## InAs (zinc blende): the share of As replaced by P required for a given maximum zone-centre vibration frequency

The share of As replaced by P at which the maximum zone-centre vibration frequency of InAs (zinc blende) reaches 318.43 cm⁻¹, within 3.00 cm⁻¹, was determined by calculations with GFN1-xTB in tblite. The settings at which runs are possible are limited to 0, 25, 50 and 75 %.

At 75 %, the first run gave 329.68 cm⁻¹. Since the first run already used an extreme setting and its value came out too high, the search could only continue in one direction. The next run was made at 25 %, which gave 319.72 cm⁻¹. With this result the target of 318.43 cm⁻¹ is reached within the tolerance, and the search was ended after two runs.